At what strain along [0001] under uniaxial stress would the minimum direct gap of ZnO (wurtzite) reach 2.291 eV, within 0.005 eV? Calculations with GLLB-SC in GPAW were used to find out. Before these calculations, the crystal structures had been relaxed with PBEsol. Only a fixed set of settings was available for the simulations: -2, -1, 0, +1 and +2 %.

A first calculation at 0 % yielded 2.322 eV.

The first value was too high. Without knowing which way to move, we ran a second calculation at +2 %, which gave 2.261 eV.

A straight line through the last two runs reached the target at about +1.0 %. The nearest available setting was +1 %, which gave 2.294 eV.

The value was within the tolerance of the target, which ended the search after three runs.